Among 11 crystals of space group P2 that contain bromine, we are looking for a volume per atom of 30.805 Å³, within 0.200 Å³, calculating one candidate after another with PBE+D3(BJ) in VASP. Below is the mean atomic mass for every candidate, known before the search starts.

| candidate | mean atomic mass (u) |
|---|---|
| ZrHfBr8 | 90.9 |
| YTaBr4Cl4 | 73.1 |
| TiBr3Cl | 64.6 |
| Zn2AsBr | 71.4 |
| YTaBr8 | 90.9 |
| ZrHfBr4Cl4 | 73.1 |
| ZrBr2Cl2 | 64.4 |
| TiBr2Cl2 | 55.7 |
| HfTiBr6Cl2 | 77.7 |
| HfTiBr8 | 86.6 |
| VSbBr8 | 81.2 |

We lean on earlier results for crystals of space group P2 that contain bromine, in which a higher mean atomic mass mostly goes together with a larger volume per atom.

1. First up is VSbBr8, with a volume per atom of 30.567 Å³.
2. To bring the value up to the target, we chose a crystal with a higher mean atomic mass, namely ZrHfBr8 at 90.9 u. The result is 32.189 Å³.
3. A linear estimate from the last two results points to a mean atomic mass near 82.6 u. The nearest remaining candidate is HfTiBr8 (86.6 u), which gives 30.796 Å³.

With that, we have found the crystal we wanted, and no further candidates need checking.